Among 12 crystals that contain zinc, the aim was a band gap of 7.12 eV to within 0.20 eV. Each candidate was calculated in turn with HSE06 in VASP 6.6.1. Before these calculations, the crystal structures were relaxed with PBE. For guidance, the mean atomic mass was already available for every candidate, as listed.

```
candidate     structure  mean atomic mass (u)
ZnPbS2             R-3m                    84
Mg2ZnCdO4           R3m                    36
HfZnTl2S4          C2/m                    98
MgZnF4          P-42_1m                    28
Mn2ZnCdS4            Pm                    52
MgZnO2           Pmn2_1                    30
Mn6Zn2CN         P4/mmm                    49
ZnSiN2           Pna2_1                    30
ZnHg2S3            P3m1                    94
MgZnCd2S4          Pmmm                    55
MgZn3O4            Pmm2                    36
ZnCdHg4Te4S2       P3m1                   130
```

The choice was guided by earlier results for crystals that contain zinc: a higher mean atomic mass mostly went with a smaller band gap. First, MgZnCd2S4 was calculated and gave 1.26 eV. Since the result was too low, we chose MgZnF4, with a lower mean atomic mass of 28 u. It gave 7.10 eV. This was the crystal the search had been looking for, found after two runs.